**Searching crystals of three elements for a desired minimum direct gap**

Our target is a minimum direct gap of 1.492 eV, within 0.100 eV, among 12 crystals of three elements. Candidates are calculated one at a time with PBEsol+D3(BJ) in GPAW. Structural relaxation was carried out separately, with r2SCAN, ahead of these calculations. The table below gives the mean atomic mass of each candidate, which is known beforehand.

```
candidate         mean atomic mass (u)
MgAl2O4 (spinel)                    20
GaAlN2 (I-42d)                      31
MgZn4S5 (I-4)                       45
Cs3BrCl2 (P-3m1)                    92
CdAl2O4 (spinel)                    33
Cs2SnAs2 (Ibam)                    107
AlAgSe2 (I-42d)                     73
Zn5SnTe6 (P3m1)                    101
Al4GaP5 (Imm2)                      33
SiGeO4 (P2_1/c)                     27
ZnSn2O3 (Cmm2)                      58
AlIn2P3 (Cc)                        58
```

Among crystals of three elements, a higher mean atomic mass has mostly gone together with a smaller minimum direct gap in earlier results. This trend guides which candidate we try next. We begin with GaAlN2, whose minimum direct gap comes out at 2.949 eV. To bring the result down, we pick a crystal with a higher mean atomic mass, namely ZnSn2O3 (58 u), and obtain 1.498 eV. This is within the tolerance of the target value, so this crystal is the one we were looking for, found after two runs.